Among 15 crystals with the cubic perovskite structure I want to find one with a Young's modulus of 310.9 GPa, within 8.0 GPa. The Young's modulus is computed with PET-OMat-S in UPET for one candidate after another.

The table below lists the mean nearest-neighbour distance of every candidate, taken from earlier calculations.

| candidate | mean nearest-neighbour distance (Å) |
|---|---|
| YCoS3 | 2.423 |
| BaZrO3 | 2.293 |
| RbSnBr3 | 3.182 |
| KTiH3 | 2.170 |
| SrCuH3 | 2.037 |
| KSnF3 | 2.559 |
| PrFeS3 | 2.467 |
| CsCaCl3 | 2.961 |
| ScAlO3 | 1.974 |
| TiBiO3 | 2.147 |
| NbPbO3 | 2.225 |
| TlBiO3 | 2.340 |
| FeBiTe3 | 2.771 |
| SnPbO3 | 2.235 |
| CsPbCl3 | 3.105 |

Earlier results tell me that, for crystals with the cubic perovskite structure, the Young's modulus mostly goes down when the mean nearest-neighbour distance goes up. This guides which candidate I try next.

I start with SnPbO3, whose Young's modulus comes out at 200.6 GPa. Too low, then. I move to ScAlO3, whose mean nearest-neighbour distance is smaller at 1.974 Å, and get 315.4 GPa. That meets the target 310.9 GPa within the tolerance, so the search ends with this crystal.